### A target formation energy among crystals that contain aluminium

Here the search runs over 14 crystals that contain aluminium, seeking a formation energy of −2.206 eV/atom within 0.100 eV/atom. We compute one candidate at a time, with r2SCAN in the unnamed code.

The following table collects the mean nearest-neighbour distance of the candidates, as found in earlier calculations.

```
candidate   structure  mean nearest-neighbour distance (Å)
AlCo2Ge2        P-3m1                               2.3751
Li2AlGaO4        C2/m                               1.9703
TiTa4Al18W       Cmmm                               2.6907
AlCuSe2         I-42d                               2.4082
ScAlAu         P6_3mc                               2.6926
Ti2Al5Ag         Amm2                               2.7502
AlGaIn2O6          Pm                               1.9499
LaHfAlPbO6      F-43m                               2.0932
Al6Ru             R-3                               2.6939
AlHg2          I4/mmm                               3.0143
Sc4AlInN6          Pm                               2.1951
Al2GaP3        Cmc2_1                               2.3651
Al2GaInP4        P3m1                               2.3897
Al3CoRh          P3m1                               2.4568
```

Earlier results for crystals that contain aluminium show that those with a larger mean nearest-neighbour distance mostly have a higher formation energy. This guides the choice of the next candidate.

We start with AlHg2, whose formation energy comes out as 0.211 eV/atom. That is too high, so next we take a crystal with a smaller mean nearest-neighbour distance: Sc4AlInN6, whose mean nearest-neighbour distance is 2.1951 Å. It gives −1.605 eV/atom. Too high. The next candidate, AlGaIn2O6, has a smaller mean nearest-neighbour distance (1.9499 Å) and gives −2.246 eV/atom. That matches −2.206 eV/atom within the tolerance, so this crystal is the one sought, found after three runs.